Which pressure brings the band gap of K5AgTe3 (P-62m) to 1.120 eV, within 0.006 eV? PBE calculations in VASP give the answer. The structures were relaxed beforehand with PBEsol, a different method. Runs are possible only at 0, 0.5, 1 and 2 GPa.

The first run, at 0 GPa, gives 1.234 eV. Because the first run already sits at the end of the available range and its result is too high, the search continues on the one remaining side with 0.5 GPa, which yields 1.215 eV.

Right direction, not far enough. Next is 2 GPa, which gives 1.116 eV. With this result inside the tolerance, the search is complete.

All runs described above, in the order they were made:

```
pressure (GPa)  band gap (eV)
0                       1.234
0.5                     1.215
2                       1.116
```